Using EAM in LAMMPS, we vary the biaxial strain in the (0001) plane for Fe3Co10Pt (P3m1) until its volume per atom comes to 11.28 Å³, within 0.03 Å³. Keep in mind that runs can be done only at -2, -1, 0, +1 and +2 %.

Starting at 0 %, we get 11.44 Å³.

Because stretching a crystal usually gives it more volume, a value that is too high calls for −2 % next. This run gives 11.14 Å³.

A linear estimate from the last two runs puts the target near −1.1 %. We run at −1 %, the closest setting available, and get 11.29 Å³.

The result lies within the tolerance, and the search is done after three runs.